The target was a volume per atom of 17.550 Å³ for BaSrZn2S2O2 (Amm2), within 0.020 Å³, reached by varying the biaxial strain in the (001) plane. The calculations used PBEsol in the unnamed code. Runs were possible only at -2.25, -1.5, -0.75 and 0 %.

A first calculation at 0 % returned 17.998 Å³.

It is known that stretching a crystal usually gives it more volume. Because the current value was too high, -1.5 % was chosen next. It gave 17.689 Å³.

A linear estimate from the last two runs put the target near -2.17 %. The run at -2.25 %, the closest setting available, gave 17.538 Å³.

This was within the tolerance, and the search for 17.550 Å³ ended after three runs.